This search asks which pressure gives MgS (P6_3mc) a mean nearest-neighbour distance of 2.436 Å, within 0.004 Å. The calculations are done with PBEsol in VASP 6.6.1. Runs can be done at 0, 1.5, 3, 4.5 and 6 GPa, but not at any setting in between or beyond.

A first calculation at 0 GPa yields 2.445 Å.

Physics helps here: pressure usually brings the atoms closer together. As the current value is too high, we move to 1.5 GPa. The result is 2.425 Å. We stop here without a hit. The results for 0 GPa and 1.5 GPa bracket 2.436 Å, and no setting lies between these two. Neither is within the tolerance. The closer one is 0 GPa, giving 2.445 Å, and a straight-line estimate puts the target at about 0.7 GPa.